**Which of the films with (001) faces that contain tin has the required ionisation energy**

Among 9 films with (001) faces that contain tin, we seek one whose ionisation energy is 4.7 eV, to within 0.1 eV. Each candidate is calculated in turn with PBE, using CP2K 2026.2.

Earlier calculations provide the band gap for every candidate. These values are collected below.

| candidate | crystal structure | film | band gap (eV) |
|---|---|---|---|
| GeSnO4(001) | P2_1/c | 7.7 Å | 1.1 |
| SiGe2Sn(001) | C2/m | 21.3 Å, H-capped | 0.2 |
| SiGeSn(001) | C2/m | 10.6 Å, H-capped | 0.7 |
| SiGeSn2(001) | C2/m | 7.5 Å, H-capped | 0.8 |
| SnTe(001) | rock salt | 12.8 Å | 0.6 |
| Ca3Sn2Br10(001) | – | 11 Å, Sn at the surface | 2.8 |
| ZnSnO3(001) | C2/m | 6.0 Å | 1.8 |
| HfSnO4(001) | P2/c | 5.3 Å | 1.7 |
| Sn2Pb3S5(001) | – | 15 Å, Sn at the surface | 0.5 |

Among films with (001) faces that contain tin, a larger band gap has mostly gone together with a higher ionisation energy in earlier results. We use this tendency to choose among the candidates.

The search starts at HfSnO4(001), whose calculated ionisation energy is 6.0 eV.

As the result is too high, we proceed to SiGeSn2(001), whose band gap of 0.8 eV is smaller. The calculation gives 4.9 eV.

The last two results suggest, on a straight line, a band gap of about 0.6 eV. We therefore calculate SnTe(001), whose band gap of 0.6 eV is the closest remaining, and obtain 4.3 eV.

A straight line through the last two results puts the target at a band gap of about 0.7 eV. Of the remaining candidates, SiGeSn(001) comes nearest (0.7 eV), and it gives 4.7 eV.

The value is within the tolerance of the target, and this crystal is the one sought.